Adjusting biaxial strain in the (001) plane to reach a target Fermi velocity in La2ZnAu (P4/mmm)

Target: a Fermi velocity of 3.767 ×10⁵ m/s for La2ZnAu (P4/mmm), within 0.010 ×10⁵ m/s. Setting varied: biaxial strain in the (001) plane. Method: r2SCAN in VASP. Before these calculations, all structures had been relaxed with PBE. For this question, the choice is limited to 0, +0.8, +1.6 and +2.4 %, since those are the only settings at which runs are possible.

The first run, at 0 %, gives 3.793 ×10⁵ m/s. Starting from an extreme setting, the first result was too high. Settings on that side are exhausted by definition, so we move inward to +1.6 %. The result there is 3.686 ×10⁵ m/s. The target is bracketed by 0 % and +1.6 %. A run at +0.8 %, in between, gives 3.729 ×10⁵ m/s. No setting meets the tolerance. The target of 3.767 ×10⁵ m/s lies between the results for 0 % and +0.8 %, which are neighbours among the available settings, but neither is close enough. The closest is 0 %, at 3.793 ×10⁵ m/s. A straight line between the two results reaches the target at about +0.33 %.